## Which biaxial strain in its plane brings the maximum zone-centre phonon frequency without LO shift of CdCl2 (single layer) to its target value

Our aim was to locate the biaxial strain in its plane at which CdCl2 (single layer) has a maximum zone-centre phonon frequency without LO shift of 229.73 cm⁻¹, allowing a deviation of 0.70 cm⁻¹, and we did this through a series of PBEsol calculations in GPAW. Only the settings -0.8, 0, +0.8 and +1.6 % were available for runs, and no values between them have been computed.

We began at 0 % and obtained 234.13 cm⁻¹.

Since the value was above the target and one run alone gave no indication of direction, we tried -0.8 % next and obtained 238.73 cm⁻¹.

A linear estimate from the latest two points places the target at roughly +0.77 %, and the run at the nearest setting, +0.8 %, returned 229.57 cm⁻¹.

Since this is within the tolerance, the search was complete.